The strain along [001] under uniaxial stress at which the band gap of Ba2ZrHfO6 (P4/mmm) attains 5.094 eV, to within 0.004 eV, is to be determined. For this purpose, calculations are carried out with HSE06@PBE using GPAW 26.7.0. The geometries had been obtained in advance by relaxation with PBEsol. The settings open to calculation are restricted to 0, +0.75, +1.5 and +2.25 %.

A first calculation is made at 0 %, giving 5.171 eV. The first run was made at the outermost setting available, and the value it gave lies above the target. Only settings on one side therefore remain, and the next run is made at +1.5 %, which gives 5.125 eV.

A straight line through the last two runs reaches the target at about +2.51 %. The nearest available setting is +2.25 %, which gives 5.091 eV. The deviation from the target of 5.094 eV is within the tolerance, so the search stops here, after three runs in all.